Target: a longitudinal speed of sound of 3.47 km/s for GeTe (R3m), with a tolerance of 0.02 km/s. We vary the biaxial strain in the (11-20) plane and calculate each case with PBEsol in Quantum ESPRESSO. Only 0, +1, +2 and +3 % are possible settings for a run here.

The first calculation is at 0 %, and it gives 3.74 km/s.

The first run used an end of the available range and gave a value above the target. Only settings on one side remain, so +2 % is run next. It gives 3.46 km/s.

The result matches 3.47 km/s within the tolerance, which ends the search after two runs.